The task is to locate the share of S replaced by Se for which the lattice parameter a of CaS (rock salt) equals 5.7472 Å, with a tolerance of 0.0100 Å. All runs use PBEsol in Quantum ESPRESSO 7.5. Runs can be carried out at 0, 25, 50, 75 and 100 %, and at no other settings.

The first run, at 25 %, gives 5.6927 Å. Too low a value after one run leaves the direction open, so 50 % is tried next and gives 5.7509 Å. The result is close enough to the target value of 5.7472 Å, so the search ends after two runs.